### Which of the sulfur-doped crystals has the wanted change in volume per atom

We now ask which of 13 sulfur-doped crystals has a change in volume per atom of -1.86 %, within 0.20 %. The change in volume per atom is calculated with r2SCAN+rVV10 in the unnamed code, one candidate at a time.

Before starting, it helps to recall the distance to the site's neighbours of the candidates, known from earlier calculations:

| candidate | crystal structure | defect | mean distance to neighbours (Å) |
|---|---|---|---|
| LiNbO3 | R-3 | S-doped, cell of 40 atoms | 2.3891 |
| Ge2Sb2Te5 | P-3m1 | S-doped, cell of 36 atoms | 3.0719 |
| Te6Br2O11 | Cmcm | S-doped, cell of 38 atoms | 3.5065 |
| WMoTe2Se2 | P3m1 | S-doped, cell of 36 atoms | 2.4215 |
| PbI2 | P3m1 | S-doped, cell of 36 atoms | 2.7782 |
| NbW3Se8 | P-6m2 | S-doped, cell of 36 atoms | 2.4157 |
| RuO2 | Pa-3 | S-doped, cell of 48 atoms | 2.1271 |
| SrBi2O4 | C2/m | S-doped, cell of 28 atoms | 2.4660 |
| Ga4GeO8 | C2/m | S-doped, cell of 39 atoms | 2.2893 |
| BN | wurtzite | S-doped, cell of 72 atoms | 1.7851 |
| Al4CdP4Se | R3m | S-doped, cell of 40 atoms | 2.4772 |
| Cd2Si2As3P | C2 | S-doped, cell of 32 atoms | 2.4998 |
| ScVO4 | I4_1/amd | S-doped, cell of 36 atoms | 2.0403 |

Among sulfur-doped crystals, a larger distance to the site's neighbours has mostly gone together with a smaller change in volume per atom in earlier results. This helps us decide which candidate to try next.

For S-doped BN, the first crystal we calculate, the change in volume per atom is 2.18 %. We are above the target, and a crystal with a larger distance to the site's neighbours comes next: S-doped WMoTe2Se2, at 2.4215 Å. Its result is -0.48 %. A linear estimate gives a distance to the site's neighbours of about 2.7517 Å. Among the remaining candidates, S-doped PbI2 comes closest at 2.7782 Å. It gives -1.85 %. This is close enough to the target, so we have found the crystal in question.